Selecting from crystals that contain hafnium by mean nearest-neighbour distance

Calculations with PET-OMAD-S in UPET 0.3.1, one candidate at a time, are to find which of 14 crystals that contain hafnium has a mean nearest-neighbour distance of 1.98 Å within 0.02 Å.

Each candidate's mean atomic mass, known beforehand, is given below.

```
candidate      structure  mean atomic mass (u)
ZrHfTi2Si2Ge2         Pm                 70.86
Zr2Hf2Si4SeS3       I4mm                 68.91
HfTiGe2             Amm2                 92.90
Mg2HfB6             R-3m                 32.44
HfTaC                R3m                123.82
ZrHfCN            P4/mmm                 73.93
Hf2NbMoN4          P-6m2                 75.23
HfNbC                R3m                 94.47
ZrHf3CN3              Pm                 85.09
Na3HfF8             Cmcm                 33.29
ZrHf3N4             Cmmm                 85.34
ZrHfSi2O8           C222                 37.82
Zr2HfTiO8          P-42m                 44.73
ZrHfO4             P-4m2                 55.62
```

Since earlier results for crystals that contain hafnium mostly pair a higher mean atomic mass with a larger mean nearest-neighbour distance, the search is steered accordingly. The search starts with ZrHfSi2O8, which gives 1.83 Å. This result is too low, so a crystal with a higher mean atomic mass is taken next: ZrHfO4, with a mean atomic mass of 55.62 u. It gives 2.06 Å. Drawn through the last two results, a straight line meets the target at a mean atomic mass of about 49.43 u. Nearest among those left is Zr2HfTiO8, at 44.73 u. It yields 1.98 Å. This is the crystal in question, and no further candidates need be examined.